## Search over biaxial strain in the (100) plane for a target density of In4Te3S3 (Cm)

At which biaxial strain in the (100) plane does the density of In4Te3S3 (Cm) reach 5.88 g/cm³, within 0.01 g/cm³? PBE+D3(BJ) calculations in GPAW 26.7.0 are used to find out. Only -3, -2, -1 and 0 % can be used as settings for the runs.

We start at 0 % and obtain 5.80 g/cm³. The search moves to -1 %, because the value is too low and stretching a crystal usually lowers its density. The result there is 5.88 g/cm³. The tolerance is met, and the search concludes.